**KLaS2 (R-3m): finding the biaxial strain in the (0001) plane that gives the wanted mean nearest-neighbour distance**

To find the biaxial strain in the (0001) plane at which the mean nearest-neighbour distance of KLaS2 (R-3m) comes to 2.989 Å (within 0.003 Å), I ran PET-OMAD-S calculations in UPET. The available runs are at 0, +1.5, +3 and +4.5 %, and computing at any other setting was not possible.

A first run at 0 % yields 2.980 Å.

So far the result is too low, and stretching a crystal usually moves its atoms apart. That points to +1.5 %, and running it gave 2.995 Å.

In the end no available setting works. The target, 2.989 Å, lies between the results of the neighbouring settings 0 % and +1.5 %, and both fall outside the tolerance. +1.5 % is closest, at 2.995 Å, and a straight-line estimate between the two puts the target near +0.9 %.